**Which biaxial strain in the (0001) plane brings Al2AsP (R3m) to the wanted in-plane stress?**

The task is to find the biaxial strain in the (0001) plane that brings the in-plane stress of Al2AsP (R3m) to -1.937 GPa, within 0.400 GPa. Calculations with PBEsol in VASP answer it. We restrict the search to -2.4, -1.2, +1.2 and +2.4 %, since the setup allows runs at these settings only.

We begin with a run at +1.2 %, which gives 1.992 GPa. The result so far is too high. Since more stretching needs more tensile stress, the search moves to -2.4 %, which gives -4.420 GPa.

By a linear estimate, the target lies at about -1.0 %. The run at -1.2 %, the nearest available setting, gives -2.140 GPa. The result matches -1.937 GPa within the tolerance, and the search stops after three runs.